## Screening the Debye temperature of crystals that contain fluorine

The question is which of 8 crystals that contain fluorine has a Debye temperature of 253.1 K, within 7.0 K. The Debye temperature is calculated with HSE06 in the unnamed code, one candidate at a time. The table gives the known mean atomic mass of every candidate.

| candidate | mean atomic mass (u) |
|---|---|
| MgHfF6 (R-3) | 39.60 |
| CaSiF6 (Fm-3m) | 22.77 |
| CaMnF6 (Fm-3m) | 26.13 |
| SrNiF6 (R-3m) | 32.54 |
| MnZnF6 (Fm-3m) | 29.29 |
| CoPtF6 (R-3) | 46.00 |
| MgMnF6 (Fm-3m) | 24.15 |
| BaAsF (Cmcm) | 77.08 |

For crystals that contain fluorine, earlier results link a higher mean atomic mass with a lower Debye temperature in most cases, which indicates where to look next. The search opens with CoPtF6, at 291.4 K. This is too high, so a crystal with a higher mean atomic mass is next: BaAsF, with 77.08 u. It gives 250.7 K. This is the crystal sought, and the search ends.